Finding the strain along [100] under uniaxial stress that gives Zr2HfTiN4 (Pmm2) a chosen volume per atom

Using PBE in Quantum ESPRESSO, we search for the strain along [100] under uniaxial stress at which the volume per atom of Zr2HfTiN4 (Pmm2) comes to 11.50 Å³, allowing a deviation of 0.01 Å³. Our calculations admit no settings other than -1.5, -0.75, 0, +0.75 and +1.5 %.

We start the search at 0 %, which gives 11.46 Å³.

The value so far is too low. Since stretching a crystal usually gives it more volume, the next run moves to +0.75 %, which gives 11.50 Å³.

The result is close enough to the target of 11.50 Å³, so no further run is needed.